## Which of the crystals of space group I4_1md has the desired elastic constant C12?

Here, 8 crystals of space group I4_1md are candidates for an elastic constant C12 of 139.3 GPa, with a tolerance of 8.0 GPa. Their elastic constants C12 are calculated singly with MACE-MPA-0, run in MACE, until one fits. The table below lists the candidates together with their formation energy, as obtained in earlier calculations.

```
candidate  formation energy (eV/atom)
NbAs                           -0.653
WMoB2                          -0.467
IrSnO4                         -1.305
TaAs                           -0.488
GePbO4                         -1.300
VMoB2                          -0.681
NbN                            -0.991
TiSiO4                         -2.921
```

Earlier results for crystals of space group I4_1md show that those with a higher formation energy mostly also have a higher elastic constant C12, and this guides the choice among the candidates. Beginning with TiSiO4, the elastic constant C12 is found to be 33.5 GPa. The result falls short of the target, and the search turns to a higher formation energy. The choice is IrSnO4, at -1.305 eV/atom, which yields 54.2 GPa. With the value below the target, NbAs is chosen for its higher formation energy of -0.653 eV/atom. Its result is 144.8 GPa. This crystal fulfils the requirement, and no further candidates need to be examined.